Question: for which pressure is the elastic constant C44 of LaAgSb2 (P4/nmm) equal to 43.2 GPa, within 0.9 GPa? I settle it with calculations at the PBEsol level in VASP. I can only carry out calculations at 0, 2, 4 and 8 GPa and at no other setting.

Starting at 0 GPa, I get 39.3 GPa. Starting from the extreme setting gave a value that is too low, so I move inward to 2 GPa. The result is 43.8 GPa. This is within the tolerance, so the search ends here after two runs.